# Adjustment of biaxial strain in the (100) plane to reach a set mean nearest-neighbour distance for BaSrBi (Imm2)

For BaSrBi (Imm2), the biaxial strain in the (100) plane giving a mean nearest-neighbour distance of 3.47 Å, to within 0.01 Å, was sought through a series of calculations with PBE in GPAW. At no setting other than -3.6, -2.4, -1.2 and 0 % was a run possible.

At 0 %, the starting point, the result was 3.54 Å. The result up to this point was too high. Because stretching a crystal usually moves its atoms apart, the setting was changed to -2.4 %. This gave 3.47 Å. This lay within the tolerance, and no further settings were tried.